Goal: find the biaxial strain in the (100) plane at which the volume per atom of Si3Ge (P2/m) equals 20.58 Å³ to within 0.04 Å³. Method: r2SCAN calculations in GPAW. For this question, the set of allowed settings is fixed: -2.4, -1.6, -0.8 and 0 %.

Run 1 is at -1.6 % and gives 20.30 Å³.

At this point the result is too low. It is known that stretching a crystal usually gives it more volume. Applying this, the next setting is -0.8 %, and the run gives 20.56 Å³. This lies within the tolerance around the target, and the search is complete after two runs.